### Search among films with (010) faces for a set ionisation energy

Search among 13 films with (010) faces for an ionisation energy of 5.147 eV, tolerance 0.100 eV. Method: PBE0@PBE in GPAW, one candidate per run. Geometry relaxation was done with a different method, PBEsol, before these calculations.

The candidates and their band gap, as found in earlier calculations, are as follows.

| candidate | crystal structure | film | band gap (eV) |
|---|---|---|---|
| MgSnO2(010) | P2_1/m | 7.0 Å | 3.5 |
| Al4AsP3(010) | Cm | 7.8 Å | 2.7 |
| PbF2(010) | Pnma | 7.7 Å | 6.4 |
| Zn3CdO4(010) | Cm | 5.0 Å | 3.6 |
| LaYO3(010) | P2_1/m | 5.6 Å | 4.6 |
| TaAlO4(010) | Pbcn | 11.3 Å | 6.0 |
| GaAlAs2(010) | Pmc2_1 | 6.9 Å | 2.7 |
| Ta2O5(010) | Cmmm | 6.5 Å | 4.5 |
| Rb2S(010) | Pnma | 7.6 Å | 2.9 |
| ZrHfO4(010) | Pc | 5.2 Å | 6.5 |
| InI(010) | Cmcm | 18.7 Å | 2.2 |
| SiGe(010) | Ama2 | 16.6 Å, H-capped | 2.0 |
| ZnSb(010) | Pbca | 11.5 Å | 1.4 |

The choice follows a trend seen in earlier results. For films with (010) faces, those with a larger band gap mostly have a higher ionisation energy.

First candidate: LaYO3(010). Its ionisation energy is 5.392 eV. Too high, so we look for a smaller band gap. Ta2O5(010) has 4.5 eV. It gives 7.214 eV. The result for Ta2O5(010) moved away from the target, against the rule of thumb. The band gap does not decide alone. The search continues. We need a lower value and therefore a smaller band gap. The next candidate, InI(010) (2.2 eV), yields 5.077 eV. This is the crystal that was looked for. The search ends after three runs.